Dependence of the minimum direct gap of WO3 (P2_1/c) on biaxial strain in the (100) plane

The aim is the biaxial strain in the (100) plane that brings the minimum direct gap of WO3 (P2_1/c) to 1.570 eV within 0.030 eV. The calculations use r2SCAN+rVV10 in VASP 6.6.1. The crystal structures had been relaxed with PBEsol before these calculations. Calculations are available only at -3, 0, +1.5 and +3 %.

We begin at 0 %, which gives 1.726 eV.

A single run leaves the direction open, and the value is above the target. We therefore calculate at -3 % as well and obtain 1.936 eV.

The last step went the wrong way, so we try +1.5 % on the other side. This gives 1.558 eV.

This value falls within the tolerance, and no further runs are needed.